At which strain along a shortest lattice vector under uniaxial stress does the ionisation energy of BiSbTe2Se (single layer) come to 4.99 eV, within 0.01 eV? This is answered by PBEsol calculations carried out in GPAW. Results can be obtained at -3, -1.5, 0, +1.5 and +3 % and at no intermediate or additional settings.

At 0 %, a value of 5.15 eV is obtained.
This is too high, and the direction is not yet known, so a second run is made at +1.5 %. It gives 5.22 eV.
The linear estimate based on the last two runs is -3.4 %. Taking the nearest available setting, -3 %, yields 4.99 eV.
The search ends at -3 %, where 4.99 eV is obtained, meeting the target of 4.99 eV after three runs.